The aim here is to find, among 11 crystals of space group I4mm, one with a minimum optical phonon frequency of 96.2 cm⁻¹ to within 3.0 cm⁻¹. Each candidate is calculated in turn using PET-OMat-S in UPET. The bulk modulus of every candidate is already known from earlier calculations. The table below collects these values.

| candidate | bulk modulus (GPa) |
|---|---|
| NiRhRu | 241.5 |
| CoNiCu | 174.8 |
| AlWMo | 190.7 |
| Fe2Co3Ni2 | 169.8 |
| NbCrWSi6 | 187.7 |
| DyCo2GeSn | 107.8 |
| BaAl3Cu | 52.3 |
| VW2Si5Ge | 189.0 |
| LuCo2GeSn | 107.2 |
| HfTi3NbN5 | 270.5 |
| Fe2Co2Ni3 | 157.2 |

Earlier work on crystals of space group I4mm suggests a helpful rule for them: where the bulk modulus is higher, the minimum optical phonon frequency is mostly higher as well. This guides the choice.

The first candidate is VW2Si5Ge, with a minimum optical phonon frequency of 104.2 cm⁻¹.

Too high, so a lower bulk modulus is called for. The next choice is CoNiCu, at 174.8 GPa, and it yields 157.8 cm⁻¹.

Contrary to expectation, CoNiCu takes us further from the target. The bulk modulus is evidently not the whole story, and the search continues. With the result above the target, we try BaAl3Cu, whose bulk modulus of 52.3 GPa is lower. Its result is 95.6 cm⁻¹.

This crystal fits the target of 96.2 cm⁻¹, which ends the search.